Finding the pressure that gives Te (P3_121) a chosen density

Calculations with r2SCAN, run in the unnamed code, can tell us at which pressure the density of Te (P3_121) comes to 7.5 g/cm³, within a tolerance of 0.1 g/cm³. Only the following settings can be computed: -1, 0, 0.3, 0.7, 1.5, 7.5 and 10 GPa.

Starting at 0.3 GPa, the calculation returns 5.9 g/cm³. With the current result too low, physics offers a clear hint: pressure raises the density. Following that hint, the search moves to 0.7 GPa, which gives 6.1 g/cm³. A straight line through the last two runs reaches the target at about 3.50 GPa. The nearest available setting is 1.5 GPa, which gives 6.3 g/cm³. A linear estimate from the last two runs puts the target near 6.30 GPa. The nearest setting we can use is 7.5 GPa, and it yields 7.3 g/cm³. The direction was right and the step too small. At 10 GPa, further along, the result is 7.5 g/cm³. The value now falls within the accepted range around the target, so the search is complete after five runs.